Selection among crystals of space group P-3m1 by Fermi velocity

Which of the 8 crystals of space group P-3m1 has a Fermi velocity of 3.5 ×10⁵ m/s, to within 0.1 ×10⁵ m/s? Calculations with PBEsol in Elk answer this, taking one candidate at a time. All calculations use structures previously relaxed with PBE.

Known mean atomic mass of the candidates:

```
candidate	mean atomic mass (u)
TaCrN2	65.24
HfTaN2	96.86
ZrTaN2	75.05
TaMoN2	76.23
TaNbN2	75.47
ZrMoN2	53.80
WMoN2	76.95
TiTaN2	64.21
```

The choice is guided by earlier results for crystals of space group P-3m1, in which a higher mean atomic mass was mostly accompanied by a higher Fermi velocity.

1. Starting with ZrTaN2, the calculated Fermi velocity is 4.8 ×10⁵ m/s.
2. The result exceeds the target. The next candidate has a lower mean atomic mass: TaCrN2 (65.24 u), giving 3.7 ×10⁵ m/s.
3. A linear estimate gives about 63.46 u for the mean atomic mass required. Among the candidates not yet calculated, TiTaN2 is closest at 64.21 u. Its result is 3.4 ×10⁵ m/s.

This is the crystal sought. The search is complete after three runs.